This entry identifies which of 14 crystals that contain thallium has a density of 4.75 g/cm³, within 0.30 g/cm³. It calculates the density for one candidate at a time with revTPSS in VASP 6.6.1. Below, the table shows the mean atomic mass of each candidate, available beforehand.

```
candidate     structure  mean atomic mass (u)
Tl2CdSe2O6         R-3m                 70.46
Al2TlAsC           P4mm                 69.06
GaTlSe2          I4/mcm                108.01
TlReS4         I4_1/amd                 86.47
TaTl3Se4          I-43m                138.75
GaInTl2Se4        I-42m                113.65
Tl3SbBr6          Fm-3m                121.43
TlI                Cmcm                165.64
NbTl3Se4          I-43m                127.74
VTl3Se4           I-43m                122.50
TlBi          CsCl type                206.68
Cs2Tl2Br3Cl3       Fmm2                102.06
InTlSe2          I4/mcm                119.29
TlBi               R-3m                206.68
```

For crystals that contain thallium, earlier results link a higher mean atomic mass to a higher density in most cases. The choice of the next candidate follows this trend.

TaTl3Se4 comes first and gives 7.49 g/cm³. Too high. A candidate with a lower mean atomic mass follows, namely TlReS4 at 86.47 u, and yields 4.76 g/cm³. This matches the target of 4.75 g/cm³, and the search ends after two runs.